Find the biaxial strain in the (10-10) plane that brings the volume per atom of AuPd (R-3m) to 16.26 Å³ within 0.02 Å³. Calculations use EAM in LAMMPS. The available settings are 0, +1.2, +2.4 and +3.6 %. Runs cannot be performed anywhere else.

We start at 0 % and obtain 15.84 Å³.

At present the value is too low. It is known that stretching a crystal usually gives it more volume, so the search moves to +2.4 %. This gives 16.12 Å³.

A linear estimate from the last two runs puts the target near +3.6 %. We take the closest setting, +3.6 %, and obtain 16.27 Å³.

This falls within the tolerance, which ends the search.